The task was to find, among 16 crystals that contain zirconium, one whose elastic constant C44 was 42.6 GPa within 5.0 GPa. Candidates were calculated one at a time with PET-OMat-S in UPET. The formation energy of each candidate was known from earlier calculations:

```
candidate                formation energy (eV/atom)
ZrTiNbN3 (I4mm)                               −1.48
ZrCu (CsCl type)                              −0.12
Zr2Rh3Mo (R-3m)                               −0.52
Zr2BC (P-3m1)                                 −0.59
Zr3Hf2In (P-6m2)                              −0.07
ZrHgIr4 (F-43m)                               −0.20
CaZrPt4 (F-43m)                               −0.83
Zr8Al4CN3 (P-3m1)                             −1.02
ZrNb2CN2 (P3m1)                               −1.03
ZrVRuN3 (P-6)                                 −0.41
ZrHf2MoN4 (P3m1)                              −1.16
ZrN (rock salt)                               −1.82
ZrHfAl4C5 (R3m)                               −0.44
CaZrNi6B (P4mm)                               −0.31
Zr4AlInC2 (P-6m2)                             −0.72
Zr4Hf2Ni3Pt3Ge6 (P-4m2)                       −0.86
```

Among crystals that contain zirconium, earlier results had shown that the elastic constant C44 was mostly lower where the formation energy was higher. We used this to pick candidates.

First, ZrNb2CN2 was calculated and gave 173.0 GPa. Too high: the next choice was ZrCu, whose formation energy was higher at −0.12 eV/atom. The result was 44.3 GPa. That matched the target of 42.6 GPa, so the search stopped after two runs.